Finding a target defect formation energy among scandium vacancies

Among 9 scandium vacancies, we look for a defect formation energy of 3.99 eV. A deviation of up to 0.30 eV is accepted. Candidates are calculated one by one with SevenNet-0, using SevenNet. The table lists the maximum shift of a host atom for each candidate. These values come from earlier calculations.

```
candidate	crystal structure	defect	max. shift of a host atom (Å)
Sc8Al2GaInN12	P-1	Sc vacancy (site 1 of 4), cell of 23 atoms	0.14
Sc5InN6	P-3m1	Sc vacancy (site 1 of 3), cell of 35 atoms	0.17
Sc4In3N7	R3m	Sc vacancy (site 3 of 4), cell of 41 atoms	0.18
ScTaO4	Cmmm	Sc vacancy, −3% biaxial strain in the (100) plane, cell of 23 atoms	1.08
Sc2AlN3	I4/mmm	Sc vacancy, cell of 29 atoms	0.33
ScGa2InO6	R3	Sc vacancy, cell of 39 atoms	0.22
Sc2TiSiO7	Cm	Sc vacancy, cell of 32 atoms	0.59
ScN	rock salt	Sc vacancy, cell of 31 atoms	0.13
NaScO2	R-3m	Sc vacancy, cell of 27 atoms	0.25
```

For scandium vacancies, a larger maximum shift of a host atom mostly means a higher defect formation energy. We use this to choose the next candidate.

We start with the Sc vacancy in Sc5InN6. The result is 7.13 eV. Above the target. Next candidate: the Sc vacancy in ScN, with a smaller maximum shift of a host atom of 0.13 Å. Result: 3.97 eV. That matches the target. The search stops here.